The aim is to find the biaxial strain in the (001) plane that brings the volume per atom of WMo4As4P (Cm) to 16.354 Å³, to within 0.030 Å³. Calculations use PET-MAD-S 1.6 in UPET. Any run has to use one of 0, +0.8, +1.6 and +2.4 %.

A first run at +0.8 % returns 16.008 Å³. The value so far is too low. Since stretching a crystal usually gives it more volume, the next run uses +1.6 %, which gives 16.187 Å³. From a straight line through the two latest results, the target should lie near +2.35 %. The closest setting, +2.4 %, gives 16.369 Å³. Since this falls within the tolerance, no further run is needed.

Below is every run from this study, in chronological order.

```json
[
  {"strain (%)": 0.8, "volume per atom (Å³)": 16.008},
  {"strain (%)": 1.6, "volume per atom (Å³)": 16.187},
  {"strain (%)": 2.4, "volume per atom (Å³)": 16.369}
]
```